The task is to set the biaxial strain in the (001) plane so that the minimum direct gap of AlP (zinc blende) is 3.00 eV, give or take 0.01 eV. We use PBEsol calculations in VASP 6.6.1. The runs are limited to -1, -0.5, 0, +0.5 and +1 %.

We begin with a run at 0 %. It gives 3.15 eV.
This is above the target. We cannot yet tell which way to move. A second run at -0.5 % gives 3.18 eV.
That step was in the wrong direction. The next run is at +0.5 %, on the opposite side. The result is 3.08 eV.
A linear estimate from the last two runs gives about +1.30 %. The closest setting we have is +1 %. The run there gives 3.01 eV.
That is close enough to the target of 3.00 eV. The search stops here.